One candidate at a time, the maximum zone-centre phonon frequency without LO shift of 11 crystals that contain boron is calculated with PET-OMat-S+D3(BJ) in UPET 0.3.1 until one comes to 536.59 cm⁻¹, within 30.00 cm⁻¹.

Each candidate's mean atomic mass is available in advance, as listed here.

| candidate | mean atomic mass (u) |
|---|---|
| AlB5SbN5 (Cm) | 22.74 |
| AlB5AsN5 (Cm) | 18.83 |
| MgB2I8 (P-3m1) | 96.47 |
| Ga2B2Sb2AsP (Pm) | 63.81 |
| In4BSb3As2 (Cm) | 98.52 |
| In4B3P7 (Cm) | 50.61 |
| FeB2 (Pnma) | 25.82 |
| B3As3N8 (Pm) | 26.38 |
| AlGa2BN4 (P-42m) | 29.16 |
| AlB5PN5 (Cm) | 15.17 |
| LaScB2S6 (R-3) | 39.78 |

The choice follows a trend seen in earlier results for crystals that contain boron: where the mean atomic mass is higher, the maximum zone-centre phonon frequency without LO shift is mostly lower.

1. The first candidate is FeB2, with a calculated maximum zone-centre phonon frequency without LO shift of 964.29 cm⁻¹.
2. The value is above the target, so Ga2B2Sb2AsP comes next. Its mean atomic mass, 63.81 u, is higher, and its result is 585.54 cm⁻¹.
3. The result exceeds the target. Next is a crystal with a higher mean atomic mass, MgB2I8 (96.47 u), which gives 531.89 cm⁻¹.

It matches the target of 536.59 cm⁻¹. Search complete after three runs.